Among 9 crystals of space group C2/m that contain nitrogen, a crystal with a density of 4.900 g/cm³ ± 0.200 g/cm³ is sought. Candidates are calculated one after another using VASP at the PBEsol level. Known values of the mean atomic mass for all candidates are given in the following table.

| candidate | mean atomic mass (u) |
|---|---|
| Hf2Ti3NbN6 | 56.5 |
| B2AsN | 27.6 |
| Zr2HfTiN4 | 58.1 |
| ScAlIn2N4 | 44.7 |
| Hf2N2O | 80.2 |
| Sc3GaN4 | 32.6 |
| TaMo3N4 | 65.6 |
| AlIn4N5 | 55.6 |
| LaSc6GaN8 | 36.9 |

The choice of candidates is guided by earlier results for crystals of space group C2/m that contain nitrogen, in which a higher mean atomic mass mostly goes with a higher density. Starting with LaSc6GaN8, a value of 5.131 g/cm³ was obtained. As the last result is too high, Sc3GaN4, with a lower mean atomic mass (32.6 u), was calculated next and gave 5.007 g/cm³. This crystal reproduces 4.900 g/cm³ within the tolerance and is therefore the one that was looked for.